# Finding the pressure at which VFeNiSi (I-4m2) reaches a target change in volume per atom

For VFeNiSi (I-4m2), the pressure is varied until the change in volume per atom comes to −1.9 %, within 0.2 %. The calculations use PET-OMat-S in UPET 0.3.1. Only the settings 4, 8, 12 and 16 GPa are available for runs.

The search begins at 12 GPa, which gives −5.1 %.
Too low. To find the direction, a second run follows at 8 GPa, giving −3.6 %.
From the last two runs, a linear estimate gives roughly 3.5 GPa. The closest setting that can be used is 4 GPa. It yields −1.9 %.
This matches the target within tolerance. Three runs in total.